To find the biaxial strain in the (001) plane at which the density of YZn (CsCl type) is 5.979 g/cm³, within 0.010 g/cm³, I ran a series of calculations with AM05 in Quantum ESPRESSO. Runs are possible only at -2, -1, 0, +1 and +2 %, so that is the set of settings to choose from.

The first setting was 0 %, with a result of 5.851 g/cm³. Since the value was too low and stretching a crystal usually lowers its density, the sensible next step was −1 %. It gave 5.920 g/cm³. A linear estimate from the last two runs gives roughly −1.9 %, and since −2 % is the nearest available setting, I ran that and obtained 5.976 g/cm³. Since this lies within the tolerance, the search was complete after three runs.